The task was to identify which of 12 crystals of two elements has a density of 9.796 g/cm³ within 0.300 g/cm³. The density was computed successively for individual candidates with MEAM in LAMMPS. The following table gives the known mean atomic mass of each candidate.

| candidate | structure | mean atomic mass (u) |
|---|---|---|
| MnCo3 | P2/m | 57.9 |
| Co5Pd3 | C2/m | 76.7 |
| Co3Cu2 | P3m1 | 60.8 |
| ZrAg | CsCl type | 99.5 |
| CoNi | P2/m | 58.8 |
| CuPt | WC type | 129.3 |
| Cr5Ni | Cmmm | 53.1 |
| CuPd3 | Cmmm | 95.7 |
| Ni5Pt | P2/m | 81.4 |
| Al2Ni | P-3m1 | 37.6 |
| NiCu2 | Immm | 61.9 |
| NiPt3 | C2/c | 161.0 |

For crystals of two elements, earlier results indicate that the density is mostly higher where the mean atomic mass is higher. The search made use of this relation. The calculation for CuPt, taken first, gives 15.497 g/cm³. With the value above the target, the search moved to Co5Pd3, a crystal with a lower mean atomic mass (76.7 u), which gives 10.003 g/cm³. As this value matches the target within the tolerance, the search ends with this crystal, after two runs in total.